## Finding the pressure that gives GeBiSb3S7 (P3m1) a target volume per atom

We look for the pressure at which GeBiSb3S7 (P3m1) has a volume per atom of 24.204 Å³, within 0.050 Å³, and run rVV10 calculations in the unnamed code to find it. Runs exist only at the following settings: 0, 0.5, 1 and 2 GPa.

Starting at 0 GPa, the calculation gives 24.806 Å³. The value so far is too high. Since pressure lowers the volume per atom, the search moves to 0.5 GPa, which gives 24.501 Å³.

A linear estimate from the last two runs puts the target near 0.99 GPa. We run at 1 GPa, the closest setting available, and obtain 24.229 Å³. With this result inside the tolerance, the search is complete.